A hunt through crystals of space group Amm2 for a given Young's modulus

This search runs through 10 crystals of space group Amm2, one PET-MAD-S 1.6 calculation in UPET 0.3.1 at a time, until a Young's modulus of 45 GPa, within 7 GPa, turns up. Earlier calculations already give the mean nearest-neighbour distance of each candidate, listed below.

| candidate | mean nearest-neighbour distance (Å) |
|---|---|
| MgRu6As2P2 | 2.424 |
| Cs4Ag2BiSb | 3.298 |
| AlB3SbP3 | 2.084 |
| Zn3CdSeS3 | 2.390 |
| MgCd2HgSe4 | 2.621 |
| WMoS3O | 2.204 |
| MgCd2HgS4 | 2.504 |
| Al2GaInSb4 | 2.686 |
| MgCd2HgTe4 | 2.818 |
| Zr3Hf3C2N4 | 2.271 |

Earlier results for crystals of space group Amm2 show that those with a larger mean nearest-neighbour distance mostly have a lower Young's modulus. This trend guides the choice of candidates.

For MgCd2HgTe4, the first candidate, the calculation returns 29 GPa.

That is too low, so we pick a crystal with a smaller mean nearest-neighbour distance: MgCd2HgSe4, with 2.621 Å. It gives 42 GPa.

With that, the search finds its crystal and ends.